We seek the share of In replaced by Al for which the calculated lattice parameter a of Ga2In3P5 (I-4m2) equals 3.95 Å within 0.01 Å. All runs use PBE in the unnamed code. The admissible settings are 0, 33.3, 66.7 and 100 %, and no values between them are computed.

At 100 %, the starting point, the result is 3.90 Å.

An extreme setting was used first, and the value it produced is below the target. Because no setting lies further out, the search proceeds inward to 66.7 %, which gives 3.95 Å.

The result lies within the tolerance of the target value, and the search stops after two runs.